At which biaxial strain in the (001) plane does the density of ScGa2Mo (Pmm2) equal 6.869 g/cm³, within 0.010 g/cm³? Calculations with SCAN in GPAW 26.7.0 settle it. The search is limited to -1, 0, +1 and +2 %. Runs cannot be made at any other setting.

The opening run uses -1 %. It yields 6.939 g/cm³.

So far the result is too high. Since stretching a crystal usually lowers its density, the search moves to 0 %. That run gives 6.873 g/cm³. This is within the tolerance. The search ends.